### Finding the pressure that gives La2AlFeO6 (Fm-3m) a chosen lattice parameter a

For La2AlFeO6 (Fm-3m), we search for the pressure that brings the lattice parameter a to 7.7443 Å, accepting any result within 0.0080 Å. All runs use SevenNet-0 in SevenNet. Runs are available at 0, 2.5, 5 and 7.5 GPa and at no other settings.

The first run, at 0 GPa, gives 7.7607 Å. The value obtained so far is too high. Since pressure usually shortens the lattice parameters, the next run uses 5 GPa, which gives 7.6860 Å. Since the results at 0 GPa and 5 GPa bracket the target, we try 2.5 GPa, which lies between the two, and get 7.7229 Å. Since 0 GPa and 2.5 GPa are neighbours among the available settings and the target of 7.7443 Å lies between their results, there is nothing further to try. Neither result is within the tolerance. The nearer one belongs to 0 GPa, at 7.7607 Å. Interpolating linearly between them, the target would be met at roughly 1.1 GPa.